We look for the pressure at which Sr2SnPbO6 (P4/mmm) has a volume per atom of 14.610 Å³. A deviation of up to 0.030 Å³ is accepted. The calculations use SevenNet-l3i5 in SevenNet. The only settings that can be computed are 0, 2, 4 and 6 GPa.

The first setting tried is 0 GPa. The calculation gives 14.870 Å³. The last value was too high. It is known that pressure lowers the volume per atom. We therefore try 2 GPa. With this setting the result is 14.629 Å³. That meets the target of 14.610 Å³. No further runs are needed.